Finding the biaxial strain in the (001) plane that gives Ba2ZrSi2O8 (P4bm) a desired strain normal to the plane

Calculations with PBE in Quantum ESPRESSO are used to determine the biaxial strain in the (001) plane at which Ba2ZrSi2O8 (P4bm) reaches a strain normal to the plane of 1.5 %, allowing a deviation of 0.3 %. Calculations are available only at -3, -1.5, +1.5 and +3 %, so the answer can be given only in terms of these settings.

Starting at +3 %, the first run returns -3.3 %. The value obtained so far is too low, and since a crystal that is stretched in a plane usually gets thinner across it, the next run was placed at -1.5 %, which gave 1.7 %. With this value inside the tolerance, the search is complete, having taken two runs in total. If one interpolates between the runs, exactly 1.5 % is expected at about -1.32 %.